Setting the volume per atom of AlAs (zinc blende) by varying the biaxial strain in the (111) plane

Sought: the biaxial strain in the (111) plane that brings the volume per atom of AlAs (zinc blende) to 23.443 Å³, within 0.040 Å³. Each run uses r2SCAN in VASP 6.6.1. Runs are restricted to -0.8, 0, +0.8 and +1.6 %, and the search is confined to these settings.

Starting at 0 %, the result is 22.866 Å³. It is known that stretching a crystal usually gives it more volume. Because the current value is too low, the next run used +0.8 % and obtained 23.145 Å³. A straight line through the last two runs reaches the target at about +1.65 %. The nearest available setting, +1.6 %, gives 23.426 Å³. This is within the tolerance. The search is complete after three runs.

All runs are collected in the following table in the order they were carried out.

| strain (%) | volume per atom (Å³) |
|---|---|
| 0 | 22.866 |
| 0.8 | 23.145 |
| 1.6 | 23.426 |